### A search by ionisation energy among films that contain silicon

Among 10 films that contain silicon, we look for one that reaches an ionisation energy of 4.66 eV, within 0.08 eV, calculating each candidate with PBEsol in Quantum ESPRESSO.

We know the band gap of each candidate from earlier calculations, and the table shows these values.

```json
[
  {"candidate": "ZnSiN2(11-20)", "crystal structure": "R3m", "film": "4.6 Å", "band gap (eV)": 1.069},
  {"candidate": "La2CuAgSi2(11-20)", "crystal structure": "P-6m2", "film": "4.2 Å", "band gap (eV)": 0.149},
  {"candidate": "SiGeN2O(010)", "crystal structure": "Cc", "film": "8.5 Å", "band gap (eV)": 2.369},
  {"candidate": "Si2Ge5C(11-20)", "crystal structure": "P3m1", "film": "3.8 Å", "band gap (eV)": 0.589},
  {"candidate": "Si3Br(111)", "crystal structure": "–", "film": "10 Å, H-capped, Br at the surface", "band gap (eV)": 0.759},
  {"candidate": "SiGe2Sn(11-20)", "crystal structure": "R3m", "film": "6.2 Å, H-capped", "band gap (eV)": 1.251},
  {"candidate": "Si2Ge(11-20)", "crystal structure": "P-3m1", "film": "3.9 Å, H-capped", "band gap (eV)": 1.994},
  {"candidate": "Si3Ge(010)", "crystal structure": "Cc", "film": "6.7 Å, H-capped", "band gap (eV)": 0.536},
  {"candidate": "CdAg2SiTe4(100)", "crystal structure": "I-42m", "film": "9.4 Å", "band gap (eV)": 0.508},
  {"candidate": "SrCaSi(001)", "crystal structure": "Pnma", "film": "13.5 Å", "band gap (eV)": 0.296}
]
```

Earlier results for films that contain silicon guide the search. In these crystals, the ionisation energy is mostly higher when the band gap is larger.

We begin with SrCaSi(001) and obtain 2.53 eV. The result lies below the target. We therefore turn to Si2Ge(11-20), whose band gap of 1.994 eV is larger, and obtain 5.02 eV. Too high, so we pick a crystal with a smaller band gap, namely SiGe2Sn(11-20) at 1.251 eV. It yields 4.67 eV. So the search ends here, with the crystal it looks for.